For HgSnN2 (R3m), the strain along [11-20] under uniaxial stress is varied until the transverse strain lies within 0.090 % of −0.470 %. The transverse strain at each setting is calculated with PBEsol in VASP. Runs are available only at -2.4, -1.2, +1.2 and +2.4 %.

At +2.4 %, the starting point, the result is −0.976 %. The result so far is too low. Since a crystal that is stretched in one direction usually shrinks across it, the next run uses −1.2 %, which gives 0.466 %. A linear estimate from the last two runs puts the target near +1.1 %. The closest setting available is +1.2 %, and it yields −0.480 %. The value falls inside the tolerance, and the search ends here.